We have 15 crystals of space group Pmmm that contain molybdenum and want one whose density is 10.376 g/cm³, give or take 0.300 g/cm³. The density is calculated with PET-OMat-S in UPET, one candidate at a time.

Each candidate's mean atomic mass is known in advance, and the list is below.

```
candidate	mean atomic mass (u)
NiCuIrMo	103
CoRuWMo	110
ZrTi2MoSi4	49
AlNiCuMo	61
HfTiMo2O8	46
AlNi2Cu2IrMo2	82
CoNiMo2	77
AlIrWMo	125
Zr2NbMoB8	38
Zr2TiMoB8	34
MnMoB4	32
Li5MoAsPN	28
HfTi2MoO8	42
VNi4Mo	64
TiAlCoMo	57
```

Among crystals of space group Pmmm that contain molybdenum, a higher mean atomic mass has mostly gone with a higher density in earlier results, so that is our guide here.

The first candidate is HfTiMo2O8, and it gives 6.356 g/cm³. The value is too low, so we went for AlNi2Cu2IrMo2, which has a higher mean atomic mass of 82 u. It gives 10.277 g/cm³. So this is the crystal we were looking for, and the search ends after two runs.